Which of 12 crystals of space group P4/mmm has a transverse speed of sound of 3.093 km/s, within 0.090 km/s? We answer this by calculating the transverse speed of sound with MACE-MPA-0 in MACE, one candidate after the other. For each candidate, the mean nearest-neighbour distance is already available from earlier calculations. The values are as follows.

\begin{tabular}{lr}
\hline
candidate & mean nearest-neighbour distance (Å) \\
\hline
TaNbV2C4 & 2.1655 \\
Al2GaCo3 & 2.4751 \\
TiRuPb2O6 & 2.1439 \\
FeNiPd2 & 2.6669 \\
CsYHf2O6 & 2.2181 \\
Cs2AuSbI6 & 3.2392 \\
NbCo2Ru & 2.6429 \\
Li2MgHg & 2.9608 \\
ZrHfMo2N4 & 2.2034 \\
LiFePt2 & 2.6425 \\
Ca4AsPO & 2.5702 \\
CaMgV2P4 & 2.5757 \\
\hline
\end{tabular}

For crystals of space group P4/mmm, earlier results suggest that the transverse speed of sound is mostly lower when the mean nearest-neighbour distance is larger. The choice of candidates follows this trend. The first candidate is LiFePt2, and its transverse speed of sound comes out as 2.140 km/s. Since the value is too low, we pick ZrHfMo2N4, whose mean nearest-neighbour distance is smaller at 2.2034 Å. The calculation gives 3.051 km/s. This is the crystal the search was looking for.